## Search over biaxial strain in the (001) plane for a wanted density of BaS (rock salt)

It was to be found at which biaxial strain in the (001) plane the density of BaS (rock salt) comes to 4.33 g/cm³, within 0.01 g/cm³. For this, calculations were run with PBEsol in VASP. Only 0, +0.5, +1 and +1.5 % are available as settings for these runs.

First, a run at 0 % was made, giving 4.37 g/cm³. So far the value is too high. The next setting, +1 %, was picked on the side indicated by the fact that stretching a crystal usually lowers its density, and it gave 4.30 g/cm³.

By a linear estimate through the last two runs, about +0.57 % would be needed. At +0.5 %, the nearest setting available, 4.33 g/cm³ was obtained. The tolerance is met by this value, so the search was concluded.